Using Quantum ESPRESSO with PBEsol, we search for the biaxial strain in the (110) plane that brings the minimum direct gap of Li2S (antifluorite) to 3.843 eV within 0.020 eV. Only the settings -1.5, 0, +1.5 and +3 % are admissible for the calculations.

A first calculation at 0 % returns 4.224 eV. The value is too high. To learn which way to move, a second run at +3 % is made, giving 3.850 eV. The search is complete after two runs, since this value matches the target within the tolerance.